At which pressure does the lattice parameter b of W2Mo5 (C2/m) reach 4.450 Å within 0.002 Å? Determined by calculations with MACE-MPA-0 in MACE 0.3.16. Calculations can be run at 0, 2.5, 5 and 7.5 GPa and at no other settings.

First run at 0 GPa gives 4.470 Å. As pressure usually shortens the lattice parameters, a value that is too high points to 5 GPa. That run gives 4.449 Å. That matches 4.450 Å within tolerance, and the search stops here, after two runs. Interpolation between runs puts exactly 4.450 Å at about 4.76 GPa.